At what biaxial strain in the (001) plane does NiSi2 (fluorite) reach an in-plane stress of −2.128 GPa, to within 0.200 GPa? Calculations with r2SCAN in VASP answer this. The runs are restricted to -1.5, -0.75, +0.75 and +1.5 %. No other settings can be used.

Starting at −0.75 %, the result is −0.680 GPa. So far the result is too high, and we know that more stretching needs more tensile stress. That points to −1.5 % as the next setting. It gives −2.130 GPa. The result lies within the tolerance, which ends the search after two runs.